# Finding the pressure that gives ZnSnO2 (P4mm) a chosen mean nearest-neighbour distance

For ZnSnO2 (P4mm), the aim is a mean nearest-neighbour distance of 2.075 Å, within 0.001 Å. The pressure is varied, and each setting is calculated with vdW-DF-cx in SIESTA. Runs can be carried out at 0, 1.5, 3 and 6 GPa, and at no other setting.

Starting at 0 GPa, the calculation returns 2.081 Å. Because pressure usually brings the atoms closer together, the search can respond to a value that is too high in a definite way. It continues with 3 GPa. That run gives 2.075 Å. This result is within the tolerance. No further run is needed.